# Tuning the band gap of MgSe (wurtzite) by biaxial strain in the (11-20) plane

For MgSe (wurtzite), which biaxial strain in the (11-20) plane gives a band gap of 2.93 eV, within 0.03 eV? Each run is an HSE03 calculation in VASP. The crystal structures were relaxed beforehand with a different method, PBEsol. Only the following settings are available: 0, +1.5, +3 and +4.5 %.

First run: +3 %, giving 3.16 eV.

The result exceeds the target. To find the direction, a second run is made at +4.5 %. Result: 2.94 eV.

That meets the tolerance, and the search stops after two runs.